Screening crystals of two elements for a target density

The search covers 15 crystals of two elements for a density of 2.647 g/cm³, within 0.400 g/cm³. Each candidate is run separately with LDA in Quantum ESPRESSO.

Below, the mean atomic mass of each candidate, known in advance.

| candidate | structure | mean atomic mass (u) |
|---|---|---|
| LaB6 | Pm-3m | 29.1 |
| Si11C | C2 | 26.7 |
| TaB2 | P6/mmm | 67.5 |
| GaSi | NiAs type | 48.9 |
| NbMo3 | P4/mmm | 95.2 |
| TiMo | CsCl type | 71.9 |
| CuO2 | R-3m | 31.8 |
| AlRu | CsCl type | 64.0 |
| Nb2N | P-31m | 66.6 |
| TaNi3 | I4/mmm | 89.3 |
| CdAg | CsCl type | 110.1 |
| LaI3 | R-3 | 129.9 |
| MoP | NiAs type | 63.5 |
| CuAu3 | Cu3Au type | 163.6 |
| TaO | Pm-3m | 98.5 |

Among crystals of two elements, those whose mean atomic mass is higher have mostly shown a higher density in earlier results. The search uses this as a guide.

1. The search starts with LaB6, which gives 4.899 g/cm³.
2. This is too high. The next candidate should have a lower mean atomic mass. Si11C, at 26.7 u, gives 2.523 g/cm³.

This crystal is the one the search was looking for.